For Sr2MgWO6 (I4/m), the pressure giving a static permittivity of 15.90, with a tolerance of 0.40, was searched for. The calculations were carried out at the PBE level using Quantum ESPRESSO 7.5. For this search, computations are limited to the settings 0, 5, 10 and 20 GPa.

Initially, 0 GPa was used, and 24.59 was obtained. A value above the target was obtained in the first run, which used a setting at one end of the range. The search is therefore continued on the one remaining side, with 10 GPa. The result is 18.54. The target was approached but not reached. The setting was therefore advanced to 20 GPa, which gave 16.03. The tolerance is met, and the search is concluded with three runs in total.